Among 13 crystals that contain selenium, one with a density of 9.39 g/cm³ within 0.09 g/cm³ is sought. Candidates are calculated one after another using PBEsol in VASP 6.6.1.

Already known for all candidates is the mean atomic mass, shown in the table below.

```
candidate      structure  mean atomic mass (u)
HfSnSe4           I4_1/a                   102
NiPdSe4             P2/m                    80
Au2Se              Pn-3m                   158
ScZn2Se3F          P-6m2                    62
MgCd3Se4           P-43m                    85
Ge3PbTe2Se2         C2/m                   105
GaCuSe2            I-42d                    73
GaAuSe2             P3m1                   106
GaAgHg2SeS3           Cm                    94
MnCdCu4Si2Se8         Pm                    69
Cd4Se3S            P-4m2                    90
Ga2Se3            P6_122                    75
Sr2FeWSe6          Fm-3m                    89
```

Among crystals that contain selenium, a higher mean atomic mass has in earlier results mostly gone together with a higher density, and the selection follows this relation.

GaAuSe2 is taken first and gives 7.02 g/cm³.

This is too low, so a crystal with a higher mean atomic mass is taken next: Au2Se, whose mean atomic mass is 158 u. It gives 9.43 g/cm³.

This crystal thus meets the target of 9.39 g/cm³ within the tolerance and ends the search after two runs.